Selecting from crystals of three elements by minimum direct gap

We look for a crystal among 12 crystals of three elements with a minimum direct gap of 0.5 eV, to within 0.1 eV. Each candidate is calculated separately, using rev-vdW-DF2 in VASP 6.6.1. We did not relax the structures with the same method: that step was done with PBE+D3(BJ).

Each candidate's mean atomic mass is known in advance. The values are:

```
candidate  structure  mean atomic mass (u)
Ta3SeI7       P6_3mc                137.28
Mo2SeS3         C2/m                 61.18
ZrSeS           P3m1                 67.42
AlB5N6          Amm2                 13.76
MoSeS           P3m1                 68.99
W4SeS7          P3m1                 86.56
MgSnO2          P4mm                 43.75
W2SeS3        Pmn2_1                 90.47
W4Se7S          P3m1                110.02
SnPbO3          Cmcm                 74.78
W4Se5S3         P3m1                102.20
WSeS           P-6m2                 98.29
```

For crystals of three elements, earlier results suggest that the minimum direct gap is mostly smaller when the mean atomic mass is higher. The choice of candidates follows this trend. First up is W4SeS7, with a result of 1.4 eV. The result is above the target. We move to a crystal with a higher mean atomic mass, Ta3SeI7 at 137.28 u, and obtain 0.6 eV. Since this matches 0.5 eV within the tolerance, the search ends with this crystal.